# Search across single layers for a given work function

This workflow searches 9 single layers for a work function of 6.01 eV, accepting results within 0.04 eV. Each candidate is calculated in turn with PBEsol in Quantum ESPRESSO 7.5.

For reference, the table below lists the mean nearest-neighbour distance of every candidate, taken from earlier calculations.

```
candidate  mean nearest-neighbour distance (Å)
FeRuCS                                   2.050
In2Hg2O5                                 2.258
HfTaSe2S2                                2.514
VMoS4                                    2.343
MnFeP2O6                                 1.682
TaNbSe2S2                                2.497
Ga                                       2.619
NbSnS4                                   2.492
Ti2SeS3                                  2.414
```

In earlier results for single layers, crystals whose mean nearest-neighbour distance is larger mostly have a work function that is smaller. This trend steers the search.

For the first candidate, Ti2SeS3, the result is 5.60 eV. As the value falls short of the target, a crystal with a smaller mean nearest-neighbour distance is chosen next. This is In2Hg2O5, at 2.258 Å, and the result is 7.37 eV. Linear estimate for the mean nearest-neighbour distance at the target: about 2.378 Å. Nearest remaining candidate: VMoS4, at 2.343 Å, giving 5.99 eV. This crystal meets the target of 6.01 eV, which concludes the search after three runs.